Here is a search problem. Which of these 9 crystals that contain scandium has a longitudinal speed of sound of 9.1 km/s to within 0.2 km/s? We answer it with UPET at the PET-OMAD-S level, one candidate after another. We already know the mean atomic mass of every candidate, as listed below.

| candidate | structure | mean atomic mass (u) |
|---|---|---|
| ScAl2In3N6 | P3m1 | 44.0 |
| ScNi2Si2 | I4/mmm | 43.7 |
| Sc3Rh2Ru | P-3m1 | 73.6 |
| Sc4InN5 | I4/mmm | 36.5 |
| YScNi2Bi2 | P-4m2 | 111.5 |
| ScAl6Cu6 | Immm | 45.2 |
| Sc6AlN7 | R-3m | 28.2 |
| LuScIn2N4 | Cm | 63.2 |
| ScAgTeS | Pmm2 | 78.1 |

For crystals that contain scandium, earlier results show the mean atomic mass and the longitudinal speed of sound mostly moving in opposite directions, so a higher mean atomic mass suggests a lower longitudinal speed of sound. That guides our choice.

1. We start with ScNi2Si2, which gives 6.4 km/s.
2. Being below the target, the result points to a lower mean atomic mass. For Sc6AlN7 (mean atomic mass 28.2 u), the calculation gave 9.6 km/s.
3. A straight line through the last two results puts the target at a mean atomic mass of about 30.6 u. Of the remaining candidates, Sc4InN5 comes nearest (36.5 u), and it gives 8.4 km/s.

The search ends without finding a suitable crystal. By our rule and the values computed so far, the mean atomic mass should lie between 28.2 u and 36.5 u, yet none of the remaining candidates falls there. The closest result was for Sc6AlN7, which gave 9.6 km/s.